Progress on screening crystals of space group I-4m2 by volume per atom

The aim here is to find, among 8 crystals of space group I-4m2, one with a volume per atom of 14.585 Å³ to within 0.100 Å³. Each candidate gets its own LDA+U calculation in SIESTA, one after the other.

Below is the mean atomic mass for every candidate, known before the search starts.

```
candidate,mean atomic mass (u)
Zr2TiSnO8,40
Sn2CO2,56
Ti2CO2,28
Si2CO2,20
NbVBi2O8,57
Li2TiPbO4,42
HfTiO4,48
BaSrCu4O4,54
```

For crystals of space group I-4m2, past results suggest that a larger volume per atom usually comes with a higher mean atomic mass. We pick candidates with that in mind.

The first candidate is Ti2CO2, and it gives 12.125 Å³.

The value is too low, so we went for BaSrCu4O4, which has a higher mean atomic mass of 54 u. It gives 14.623 Å³.

That does it. BaSrCu4O4 gives 14.623 Å³, which meets the target of 14.585 Å³, after two runs in total.